What thickness of a film with (11-20) faces brings the ionisation energy of ZnSiN2 (P3m1) to 6.56 eV? We accept anything within 0.02 eV and find it with PBE0@PBE calculations in GPAW 26.7.0. The crystal structures were relaxed beforehand with PBE, and these calculations start from those structures. The settings we can run are 4.6, 6.1, 7.7 and 9.2 Å, and those are the only ones available to us.

First we try 6.1 Å. The result is 6.78 eV. That is too high, and from one run we can't tell which way to go. So we try 4.6 Å as well, which gives 6.97 eV. Since the last step went the wrong way, we try 9.2 Å on the opposite side and get 6.55 eV. That falls within the tolerance, so we are done.